Which of 13 crystals of space group P4_2nm that contain fluorine has a lattice parameter a of 5.047 Å, within 0.030 Å? To answer this, the lattice parameter a is computed for each candidate in turn, with PBE+U in VASP. The mean atomic mass of each candidate is already known and is listed below.

| candidate | mean atomic mass (u) |
|---|---|
| CrCuAgF6 | 37.49 |
| LiCo2F6 | 26.53 |
| LiNiRhF6 | 31.39 |
| NaNiRhF6 | 33.18 |
| VNiAuF6 | 46.73 |
| CoNiCuF6 | 32.80 |
| LiMnCrF6 | 25.32 |
| VAgF6 | 34.10 |
| VTlCdF6 | 53.52 |
| NaVPtF6 | 42.56 |
| MgCrHgF6 | 43.43 |
| FeAgRhF6 | 42.29 |
| CoNiF6 | 28.95 |

In selecting candidates, use was made of the observation that crystals of space group P4_2nm that contain fluorine with a higher mean atomic mass mostly have a larger lattice parameter a, according to earlier results.

The first calculation, for NaVPtF6, yields a lattice parameter a of 5.002 Å. The value falls short of the target. The next candidate therefore has a higher mean atomic mass: MgCrHgF6, at 43.43 u, which gives 4.931 Å. MgCrHgF6 does not follow the rule of thumb, as its result lies further from the target. Factors other than the mean atomic mass thus contribute. The search proceeds. Since the result is too low, VNiAuF6 is chosen next for its higher mean atomic mass of 46.73 u. Its calculated value is 5.034 Å. This crystal is therefore the one sought.